We look for a crystal among 16 crystals that contain oxygen with a band gap of 3.439 eV. A result within 0.200 eV counts. Each candidate is calculated on its own with PBE+D3 in Quantum ESPRESSO. Before these calculations, the structures had been relaxed with a different method, PBEsol.

The following table lists the mean atomic mass of the candidates, which is already known.

| candidate | structure | mean atomic mass (u) |
|---|---|---|
| Ba5CdO6 | Pmmm | 74.59 |
| Si2CO6 | C222 | 18.24 |
| Ga2O3 | R-3c | 37.49 |
| AlGaO3 | R32 | 28.94 |
| Mg2SiO4 | Pbam | 20.10 |
| Si2SnO6 | C222 | 30.10 |
| BaO2 | Cmcm | 56.44 |
| CO2 | P6_222 | 14.67 |
| AlInO3 | R32 | 37.96 |
| CO2 | C2 | 14.67 |
| SiGeO4 | C2 | 27.45 |
| Mg2SiO4 | Pnma | 20.10 |
| Mg2SiO4 | spinel | 20.10 |
| SrGe2PbO6 | P4/mmm | 53.61 |
| SiGeO4 | Cmmm | 27.45 |
| LaGaO3 | R-3c | 51.33 |

The choice was guided by earlier results for crystals that contain oxygen. In that group, those with a higher mean atomic mass mostly have a smaller band gap.

First we calculate AlInO3. It gives 2.585 eV. Since the result is too low, we look for a lower mean atomic mass. Si2SnO6 has 30.10 u. Its result is 3.367 eV. This result is within the tolerance, so the search is over. This is the crystal we wanted.